The task was to find the pressure at which the density of Sr2HfSnO6 (C2/m) reached 7.238 g/cm³, within 0.020 g/cm³. This was determined with PBEsol calculations in VASP. The available runs covered 0, 4, 8 and 12 GPa, and nothing in between or beyond.

The search started at 0 GPa, which gave 7.068 g/cm³. The last result was too low. The next setting, 8 GPa, was chosen on the side indicated by the fact that pressure raises the density. It gave 7.391 g/cm³. A linear estimate from the last two results put the target at about 4.2 GPa. The run was made at 4 GPa, the closest setting, and gave 7.235 g/cm³. This satisfied the target value, 7.238 g/cm³, within the tolerance. The search was stopped after three runs.